Among 8 crystals of space group R-3m that contain oxygen, a crystal is sought whose isotopically pure lattice thermal conductivity at 300 K equals 7 W/(m K) to within 1 W/(m K). Candidates are calculated one after the other with PBEsol in VASP 6.6.1. For all candidates, the mean atomic mass is available beforehand. The values are as follows.

| candidate | mean atomic mass (u) |
|---|---|
| NaTlO2 | 64.8 |
| CaHgO2 | 68.2 |
| RbTlO2 | 80.5 |
| Mg2GaIn3O8 | 42.2 |
| Mg3ZnO4 | 25.3 |
| GaAgO2 | 52.4 |
| RbLaO2 | 64.1 |
| KTlO2 | 68.9 |

For crystals of space group R-3m that contain oxygen, earlier results indicate that the isotopically pure lattice thermal conductivity at 300 K is mostly lower where the mean atomic mass is higher. The choice of the next candidate follows this.

Starting with CaHgO2, the calculation gives an isotopically pure lattice thermal conductivity at 300 K of 16 W/(m K). The result lies above the target. Moving to a higher mean atomic mass, the next candidate is RbTlO2, at 80.5 u, and it gives 4 W/(m K). This is too low, so a crystal with a lower mean atomic mass is taken next: KTlO2, whose mean atomic mass is 68.9 u. It gives 5 W/(m K). After three runs, no crystal satisfying the criterion has been found. The results obtained and the rule that directed the search indicate a mean atomic mass in the range from 68.2 u to 68.9 u for the wanted crystal. No candidate that has not yet been tried lies in this range. The nearest value recorded is 5 W/(m K), for KTlO2.